The task is to find the biaxial strain in the (0001) plane at which the volume per atom of ZnHgSeS (R3m) reaches 25.187 Å³, within 0.040 Å³. CHGNet 0.3.0 calculations in the chgnet package provide the answer. The available runs cover 0, +1, +2 and +3 % and no settings in between.

A first calculation at 0 % returns 24.870 Å³. The current result is too low, and stretching a crystal usually gives it more volume. The search therefore tries +1 % next and obtains 25.088 Å³.

The direction is right and the step too small. A run further on, at +2 %, yields 25.282 Å³. No setting meets the tolerance. The target of 25.187 Å³ lies between the results for the neighbouring settings +1 % and +2 %, but neither result comes close enough. The nearer one is +2 %, with 25.282 Å³, and a straight line between the two results reaches the target at about +1.5 %.